Aim of these runs: find the biaxial strain in the (001) plane at which the volume per atom of SnPb3Se4 (Cmmm) comes to 29.394 Å³ within 0.020 Å³. Method: CHGNet 0.3.0, program: the chgnet package. The settings available to me are -1.5, -0.75, 0, +0.75 and +1.5 %, and no others.

Run 1, at +1.5 %, gives 29.582 Å³.

Stretching a crystal usually gives it more volume. With the current value too high, that points me to 0 %, and the run there gives 29.404 Å³.

That is within the tolerance, so I stop here after two runs.